**Screening crystals of four elements by maximum zone-centre phonon frequency without LO shift**

Task: which of 12 crystals of four elements has a maximum zone-centre phonon frequency without LO shift of 262 cm⁻¹, within 20 cm⁻¹? We calculate the maximum zone-centre phonon frequency without LO shift with PBEsol in GPAW, one candidate at a time.

We already know the volume per atom of every candidate from earlier calculations:

| candidate | structure | volume per atom (Å³) |
|---|---|---|
| Ba2SrSO6 | Fm-3m | 13.543 |
| AlGaInSb3 | Imm2 | 30.551 |
| TiTaW2Mo4 | P4/mmm | 15.612 |
| MgZnBiI | P3m1 | 35.461 |
| HfNb2MoC4 | C2/m | 11.037 |
| MgCdSeS | P3m1 | 25.317 |
| MgZnPI | P3m1 | 27.801 |
| SnPb3Te3Se | P4/mmm | 31.381 |
| Ge2SnSe2S | P3m1 | 22.412 |
| ZrHfSiB | P4/mmm | 16.523 |
| LiGaSeS | Pmn2_1 | 21.706 |
| TiPbSO2 | P4/mmm | 15.112 |

We use a trend from earlier results. In crystals of four elements, a larger volume per atom usually comes with a lower maximum zone-centre phonon frequency without LO shift. Candidate 1 is TiPbSO2. We get a maximum zone-centre phonon frequency without LO shift of 387 cm⁻¹. The result is too high. Next comes a crystal with a larger volume per atom. We take LiGaSeS (21.706 Å³) and get 386 cm⁻¹. The value is above the target. So the next crystal should have a larger volume per atom. MgZnPI has 27.801 Å³, and it gives 392 cm⁻¹. With MgZnPI, we are further from the target than before. The rule of thumb is not exact, and the volume per atom is not the whole story. We continue. Since the value is too high, MgZnBiI is tried next for its larger volume per atom of 35.461 Å³. It gives 269 cm⁻¹. This value is close enough to 262 cm⁻¹. We have found our crystal.